The task is to locate the share of Zr replaced by W for which the lattice parameter a of ZrO2 (P2_1/c) equals 5.04 Å, with a tolerance of 0.02 Å. All runs use PBEsol in the unnamed plane-wave code. Calculations are available only at 0, 25, 50, 75 and 100 %, so the question can be answered only for these settings.

Starting at 100 %, the calculation returns 4.79 Å.

Because the opening run at the extreme end of the range already produced a value below the target, the search could move in one direction only. At 50 % the result was 5.03 Å.

This lies within the tolerance, and the search ends.